The search ran over 12 crystals of space group Pm-3m, looking for a density of 10.2 g/cm³ within 0.3 g/cm³. Candidates were calculated one after another with SCAN in GPAW 26.7.0. This was the mean atomic mass we already knew for each candidate:

```
candidate  mean atomic mass (u)
YP6                        39.2
Sn                        118.7
K3SeF                      43.1
Li3AuO                     46.8
YC6                        23.0
K3SF                       33.7
K3TeF                      52.8
YRh3B                      81.7
YB6                        22.0
Sb                        121.8
Bi                        209.0
Mg3ZnO4                    25.3
```

Earlier results for crystals of space group Pm-3m showed that those with a higher mean atomic mass mostly had a higher density. We used that to guide the choice.

The first candidate was K3TeF, and its density came out as 3.1 g/cm³. Since the result was below the target, we moved to a higher mean atomic mass and took Bi (209.0 u), which gave 10.3 g/cm³. That matched the target of 10.2 g/cm³, and the search ended after two runs.